# Setting the density of NaMoO2 (R-3m) by biaxial strain in the (0001) plane

Target: a density of 5.937 g/cm³ for NaMoO2 (R-3m), to within 0.020 g/cm³, by varying the biaxial strain in the (0001) plane. Calculations were done with PBEsol in VASP. The settings open to us are limited to -1.2, 0, +1.2 and +2.4 %.

We started at 0 %, which gives 6.127 g/cm³. The current value is too high. As stretching a crystal usually lowers its density, +1.2 % is the sensible next step, and it gives 6.026 g/cm³.

From the last two runs, a linear estimate gives roughly +2.3 %. The run at +2.4 %, the closest available, yields 5.930 g/cm³. That falls within the tolerance, which ends the search after three runs.